Task: find the pressure that brings the Fermi velocity of PtBi (NiAs type) to 9.479 ×10⁵ m/s (tolerance 0.007 ×10⁵ m/s). Method: r2SCAN, program: VASP 6.6.1. The structures used here are those relaxed with PBEsol. Admissible settings: 0, 1.5, 3 and 4.5 GPa. No intermediate values can be computed.

At 0 GPa, the first run yields 9.425 ×10⁵ m/s. The first run, made at the end of the available range, gave too low a value. This leaves the settings on one side only. Of these, 3 GPa is next, and it yields 9.520 ×10⁵ m/s. From the last two runs, a straight line puts the target near 1.7 GPa. Taking the closest setting, 1.5 GPa, gives 9.475 ×10⁵ m/s. The result lies within the tolerance, and the search stops here, after three runs.